We looked for the biaxial strain in the (0001) plane at which SnS2 (CdI2 type) has a mean nearest-neighbour distance of 2.579 Å, to within 0.001 Å, using PBE+D3(BJ) in Quantum ESPRESSO 7.5. Only the settings -1, -0.5, 0, +0.5 and +1 % were available for the runs.

At 0 %, the first calculation gave 2.584 Å. Because stretching a crystal usually moves its atoms apart and the last result was too high, the next setting followed directly: -1 %. Its run gave 2.574 Å.

Following a straight line through the last two points, the target should be reached near -0.50 %. We used -0.5 %, the nearest available setting, and obtained 2.579 Å. The target was met at -0.5 % with 2.579 Å.

The runs described above are collected in the following table, in the order they were made.

```
strain (%)  mean nearest-neighbour distance (Å)
0                                         2.584
-1                                        2.574
-0.5                                      2.579
```